The task: find the biaxial strain in the (100) plane at which Fe2PdPt (P4/mmm) has a mean nearest-neighbour distance of 2.5928 Å, give or take 0.0040 Å. Each trial is a PBEsol calculation run in VASP. Keep in mind that results can be obtained for -3, -2, -1 and 0 % only, so those are the settings we can check.

Run one is at -1 % and yields 2.6206 Å. So far the result is too high. Here it helps that stretching a crystal usually moves its atoms apart. Following that, we move to -2 %, which gives 2.5942 Å. This is within the tolerance, so the search ends here.